For Si3Ge2SnC2 (Pmm2), the biaxial strain in the (001) plane giving a density of 4.495 g/cm³ (within 0.008 g/cm³) is determined by r2SCAN calculations in VASP 6.6.1. Only the settings 0, +1, +2 and +3 % are accessible to the calculations.

Starting at 0 %, the result is 4.657 g/cm³. The result so far is too high. The search continues on the side indicated by the fact that stretching a crystal usually lowers its density, with +1 % giving 4.599 g/cm³. Fitting a straight line to the last two runs puts the target near +2.8 %. At +3 %, the nearest available setting, the result is 4.493 g/cm³. This lies within the tolerance, and the search is complete.